# Finding the biaxial strain in the (10-10) plane at which Si3Ge (P3m1) has the strain normal to the plane we want

The goal is a strain normal to the plane of -0.750 % for Si3Ge (P3m1), within 0.090 %. We look for the biaxial strain in the (10-10) plane that gives it. The runs use PBE in VASP. There are runs at -2, -1, +1 and +2 %. Those are the only settings we can use.

The first run is at -2 %. It gives 0.910 %. The value came out too high. What we know is that a crystal that is stretched in a plane usually gets thinner across it. So -1 % is the sensible next step. It gives 0.437 %. We moved toward the target but stopped short. The next run is at +2 %, further on. That gives -0.792 %. That is close enough to the target. The search took three runs. Interpolating between the runs, exactly -0.750 % would come at about +1.90 %.

Below is the full list of runs. Each row is one run, in the order it was made.

```
strain (%)  normal strain (%)
-2                      0.910
-1                      0.437
2                      -0.792
```